## Search among crystals that contain selenium for a chosen formation energy

Among 11 crystals that contain selenium, which has a formation energy of -0.19 eV/atom, within 0.04 eV/atom? To find out, we calculated the formation energy of one candidate at a time with PBEsol in VASP. The table below lists the mean atomic mass of each candidate, which is already known.

| candidate | structure | mean atomic mass (u) |
|---|---|---|
| Ge2SnSe3 | Cm | 83.48 |
| Sc2SnSe4 | I-4m2 | 74.93 |
| AlInSe3 | R-3 | 75.74 |
| Sn2SeS | P4/nmm | 87.11 |
| Pd4TeSe3S4 | P1 | 76.54 |
| Cd4Te3Se | Amm2 | 113.93 |
| Ga2CuAgSe4 | Aem2 | 78.34 |
| Mg3Se2S | P-3m1 | 43.82 |
| AlGaCu2Se2S2 | C2 | 55.73 |
| Zn3HgSe4 | P3m1 | 89.08 |
| GaGeSbSe4 | I-4m2 | 82.86 |

In earlier results for crystals that contain selenium, the mean atomic mass and the formation energy mostly rise together, so that a higher mean atomic mass goes with a higher formation energy. We use this to pick candidates.

A first calculation for Pd4TeSe3S4 gives -0.29 eV/atom. The value lies below the target. A crystal with a higher mean atomic mass is therefore next: GaGeSbSe4, whose mean atomic mass is 82.86 u. It gives -0.21 eV/atom. The search is complete: this is the crystal being looked for.